Selection of a crystal by lattice parameter c from crystals of space group C2 that contain sulfur

Which of 10 crystals of space group C2 that contain sulfur has a lattice parameter c of 6.3445 Å, within 0.0300 Å? The lattice parameter c is calculated with HSE06 in the unnamed code, one candidate at a time.

The candidates and their known mean atomic masses:

| candidate | mean atomic mass (u) |
|---|---|
| Al2Ag2SeS3 | 55.61 |
| AlGaCu2Se2S2 | 55.73 |
| Li2Ga2Se3S | 52.79 |
| In2Cu2SeS3 | 66.49 |
| Sc2BiSbS4 | 68.61 |
| Al2Cu2SeS3 | 44.53 |
| Ga2Cu2Se3S | 66.94 |
| La2TaNbS8 | 67.35 |
| Ga2Cu2SeS3 | 55.21 |
| Li2In4Bi2SeS3 | 88.86 |

For crystals of space group C2 that contain sulfur, earlier results link a higher mean atomic mass to a larger lattice parameter c in most cases. Candidates are chosen with this in mind.

The calculation for In2Cu2SeS3 comes first and yields 5.6197 Å. The value is too low. The candidate Sc2BiSbS4 has a higher mean atomic mass, 68.61 u, and its result is 6.3465 Å. This crystal is the one sought, and the search stops after two runs.